For 9 crystals that contain tellurium, the question is which one has a Debye temperature of 154.80 K within 9.00 K. Runs use LDA with VASP 6.6.1, one crystal at a time. For every candidate the mean atomic mass is available beforehand:

| candidate | mean atomic mass (u) |
|---|---|
| Zn4Te3Se (P-43m) | 90.4 |
| TeSeO6 (R-3) | 37.8 |
| GaAgTe2 (I-42d) | 108.2 |
| Zn4TeO7 (F-43m) | 41.8 |
| KNaTe (P4/nmm) | 63.2 |
| Cd6TeSe3S2 (P3m1) | 91.9 |
| Cs2Te (antifluorite) | 131.1 |
| Mg6SiTe2C (Fm-3m) | 44.1 |
| Li2Te (antifluorite) | 47.2 |

Earlier results for crystals that contain tellurium show that those with a higher mean atomic mass mostly have a lower Debye temperature. This trend guides the choice of candidates, and it applies only to crystals that contain tellurium.

The first candidate is TeSeO6, with a Debye temperature of 664.41 K. The result exceeds the target. Next is Cs2Te, whose mean atomic mass is higher at 131.1 u, and it gives 88.15 K. A straight line through the last two results puts the target at a mean atomic mass of about 120.3 u. GaAgTe2 comes nearest among those left (108.2 u) and gives 194.61 K. Search result: none. The expected mean atomic mass lies between 108.2 u and 131.1 u, according to the search rule and the values computed so far. None of the untried candidates has a mean atomic mass in this range. The closest value, 194.61 K, belongs to GaAgTe2.